Which strain along [0001] under uniaxial stress yields a minimum direct gap of 0.385 eV (within 0.010 eV) for GaAlSb2 (R3m)? We answer with LDA calculations in CP2K. Only -2.25, -1.5, -0.75 and 0 % are available as settings for the runs.

At -0.75 %, the first calculation yields 0.331 eV. That is too low, and one run does not show which way to go, so we try 0 %. It gives 0.387 eV. With this run the target 0.385 eV is met within the tolerance. The search is complete after two runs. Interpolating between the runs, exactly 0.385 eV would occur at about -0.027 %.